### Search over pressure for the mean nearest-neighbour distance of ZrGeO4 (P-4m2)

The question was at which pressure the mean nearest-neighbour distance of ZrGeO4 (P-4m2) reached 1.986 Å, within 0.002 Å. It was answered with rigid-ion Morse calculations in LAMMPS 22 Jul 2025. Runs were available for 0, 3, 6 and 12 GPa, and only for these.

At 12 GPa, the starting point, the result was 2.007 Å. The value from the first run was too high. That run had used an extreme setting, so all remaining settings lay on one side of it, and 6 GPa came next, giving 1.985 Å.

The search ended here, since the result was within the tolerance. Interpolation between the runs put exactly 1.986 Å at about 6.27 GPa.